### Biaxial strain in the (111) plane as a control on the mean nearest-neighbour distance of BaSnO3 (cubic perovskite)

Using PBEsol in the unnamed code, we look for the biaxial strain in the (111) plane that brings the mean nearest-neighbour distance of BaSnO3 (cubic perovskite) to 2.19 Å, allowing a tolerance of 0.01 Å. Calculations are available only at the following settings: -3, -2, -1 and 0 %.

A first calculation at 0 % gives a value of 2.23 Å. The current value is too high, and the physics offers a clear guide here: stretching a crystal usually moves its atoms apart. Following this, the search turns to -2 %, where the value is 2.21 Å. The last step went in the right direction but not far enough, so the next run goes further, to -3 %. It gives 2.19 Å. With the result now inside the tolerance, the search ends. It required three runs in all.